Which of 10 crystals of three elements has a band gap of 0.8 eV, within 0.2 eV? The band gap is calculated with LDA in GPAW, one candidate at a time. Before these calculations, the structures were relaxed with PBE. Each candidate's mean atomic mass is known beforehand and is shown in the following table.

| candidate | structure | mean atomic mass (u) |
|---|---|---|
| Ga2TeS2 | P1 | 66 |
| Hf3NbO8 | I-42m | 63 |
| ZnBe5O6 | P31m | 17 |
| TiSi2O6 | C2 | 22 |
| ScTi6Sn6 | P6/mmm | 80 |
| ZrHfSe4 | Pmmn | 98 |
| FeCuSe2 | P3m1 | 69 |
| GaAuSe2 | P3m1 | 106 |
| BaGa4Ag3 | P4/mmm | 92 |
| YNbO4 | P2/c | 41 |

Since earlier results for crystals of three elements show that those with a higher mean atomic mass mostly have a smaller band gap, the mean atomic mass of each candidate offered a guide to where its band gap would lie.

For the first candidate, BaGa4Ag3, the calculated band gap is 0.0 eV.

This is below the target, and ScTi6Sn6 is chosen next for its lower mean atomic mass of 80 u. It yields 0.0 eV.

This is too low, so a crystal with a lower mean atomic mass is next: Ga2TeS2, whose mean atomic mass is 66 u. It gives 0.9 eV.

This matches the target of 0.8 eV, so the search stops with this crystal.